For BaSeO4 (F-43m), we look for the pressure that gives a density of 4.03 g/cm³ within 0.04 g/cm³. Each run is a calculation with PET-OMat-S in UPET 0.3.1. Only the settings 0, 2.5, 5, 7.5 and 10 GPa can be used in the calculations.

A first calculation is made at 5 GPa. The result is 4.46 g/cm³. The value obtained so far is too high. Since pressure raises the density, the next run uses 0 GPa, which gives 4.03 g/cm³. Since this is within the tolerance, the search is complete.